### Screening films that contain chlorine for a given ionisation energy

The aim is to find which of 13 films that contain chlorine has an ionisation energy of 7.55 eV, within 0.10 eV. The ionisation energy is calculated for one candidate at a time, with PBEsol in Quantum ESPRESSO. The band gap of each candidate is known from earlier calculations. The following table lists these values.

| candidate | crystal structure | film | band gap (eV) |
|---|---|---|---|
| RbCl(001) | rock salt | 13.1 Å | 4.803 |
| Cs2SnCl6(110) | Fm-3m | 3.7 Å | 3.127 |
| SrCl2(010) | Pnnm | 10.0 Å | 5.058 |
| ZrBN2Cl(100) | I-4m2 | 7.8 Å | 2.360 |
| K2PtCl6(110) | Fm-3m | 13.7 Å | 1.728 |
| CaICl(111) | – | 8 Å, I at the surface | 4.218 |
| Cs2GeCl6(111) | Fm-3m | 17.7 Å | 2.241 |
| Cu2BrCl(010) | Pmc2_1 | 19.9 Å | 0.787 |
| Al2Ga2SbP2Cl3(100) | – | 10 Å, Sb at the surface | 1.308 |
| CsCrCl3(010) | C2/m | 7.1 Å | 0.275 |
| Cs2TiBr2Cl4(110) | Imm2 | 6.0 Å | 1.937 |
| K4NaCl5(001) | I4/m | 12.3 Å | 4.983 |
| Na2HCl(11-20) | R-3m | 5.6 Å | 3.021 |

Earlier results for films that contain chlorine point to a relation between band gap and ionisation energy. A larger band gap mostly comes with a higher ionisation energy. The search is guided by this relation. Cu2BrCl(010) is calculated first. The result is 5.04 eV. A result that is too low calls for a larger band gap. The candidate CaICl(111) has 4.218 eV. It yields 7.11 eV. Line through the last two results: band gap ≈ 4.947 eV. Nearest candidate left is K4NaCl5(001) at 4.983 eV. It gives 6.27 eV. With K4NaCl5(001), the search moved away from the target despite the rule of thumb. The band gap is only part of the picture. Since the result is too low, SrCl2(010) is chosen next for its larger band gap of 5.058 eV. It yields 7.52 eV. The result meets the target of 7.55 eV within the tolerance. This crystal is the one sought, and the search ends after four runs.